**Choosing a crystal with a set bulk modulus from a group of crystals of space group Cm**

Among 12 crystals of space group Cm, the aim was to find one with a bulk modulus of 83 GPa, within 7 GPa. Each candidate was calculated separately with PET-MAD-S 1.6 in UPET.

For each candidate, the mean nearest-neighbour distance was known from earlier calculations. The values were as follows.

```
candidate,mean nearest-neighbour distance (Å)
Li4La4SiGe5,2.74
TiRuCN,2.02
GaIn4Sb3P2,2.59
Al3GaB2P6,2.15
MgZnO2,1.96
AlGa2In3N6,1.99
Ti3VC2N2,2.10
Si7C5,1.87
Al2GaIn3As3N3,2.11
Al3Ga2InSb6,2.68
AlIn2B3As6,2.20
AlGa5SbP5,2.38
```

Since earlier results for crystals of space group Cm mostly paired a larger mean nearest-neighbour distance with a lower bulk modulus, this was used to decide which candidate to try.

First, MgZnO2 was calculated, giving a bulk modulus of 132 GPa.

Since the result was above the target, I moved to a larger mean nearest-neighbour distance and took Al3GaB2P6 (2.15 Å). This gave 98 GPa.

A straight line through the last two results put the target at a mean nearest-neighbour distance of about 2.23 Å. Of the remaining candidates, AlIn2B3As6 came closest, with 2.20 Å, and it gave 82 GPa.

This identified the crystal that had been sought, so no more candidates were checked.